**Selecting from crystals of space group I-4m2 by shear modulus**

Which of the 11 crystals of space group I-4m2 reaches a shear modulus of 36.3 GPa, within 2.0 GPa, follows from calculations with PET-OMAD-S in UPET 0.3.1, run for one candidate at a time. The table below lists the volume per atom for each candidate, taken from earlier calculations.

| candidate | volume per atom (Å³) |
|---|---|
| Si3GeC2 | 13.2 |
| Mg2Zn2CdS5 | 21.6 |
| AlIn2AsN2 | 16.8 |
| Ga3BiP2 | 23.4 |
| YSc2InN4 | 12.3 |
| AlIn6N7 | 14.7 |
| GaIn4As4N | 24.1 |
| Zn3TeS2 | 21.9 |
| Ga5BiSb4 | 29.1 |
| Mg2CdS3 | 23.2 |
| GaB2P3 | 14.0 |

In earlier results for crystals of space group I-4m2, the shear modulus is mostly lower when the volume per atom is larger. The candidates are chosen with this in mind. The first candidate is Si3GeC2. Its shear modulus is 77.3 GPa. Since the value lies above the target, the search picks Mg2Zn2CdS5, whose volume per atom of 21.6 Å³ is larger. It gives 22.1 GPa. The result falls short of the target. The search moves to a smaller volume per atom and takes AlIn2AsN2 (16.8 Å³), which gives 28.2 GPa. The value is too low, so AlIn6N7, with a smaller volume per atom of 14.7 Å³, comes next and gives 55.3 GPa. After four runs, the search stops with no crystal found. The results and the guiding rule give the wanted crystal a volume per atom between 14.7 Å³ and 16.8 Å³, yet none of the untried candidates lies there. AlIn2AsN2 comes closest, with 28.2 GPa.